Which of 8 crystals that contain arsenic has a Young's modulus of 97 GPa within 1 GPa? To answer this, the Young's modulus was calculated candidate by candidate using RPBE in GPAW 26.7.0. For each candidate, the mean nearest-neighbour distance is available from earlier calculations and is given in the following table.

| candidate | mean nearest-neighbour distance (Å) |
|---|---|
| Al2GaAs3 (P3m1) | 2.5044 |
| Al2InAs3 (P3m1) | 2.5263 |
| GaAlAs2 (P-4m2) | 2.5068 |
| Ge3As4 (P-43m) | 2.5284 |
| Al3As2P (P3m1) | 2.4496 |
| Al2AsP (R3m) | 2.4281 |
| Si3As4 (P-43m) | 2.4443 |
| Al2SbAs (P-4m2) | 2.5792 |

For crystals that contain arsenic, earlier results indicate that the Young's modulus tends to be lower when the mean nearest-neighbour distance is larger. This was used to select the next candidate.

For Al2AsP, the first candidate, the calculated Young's modulus is 107 GPa.

Too high. Moving to a larger mean nearest-neighbour distance, the next candidate is Al3As2P (2.4496 Å), which yields 104 GPa.

Connecting the last two results by a straight line gives a mean nearest-neighbour distance of about 2.4998 Å for the target. The next candidate, Al2GaAs3 (2.5044 Å), gives 97 GPa.

This crystal is the one sought, and the search ends after three runs.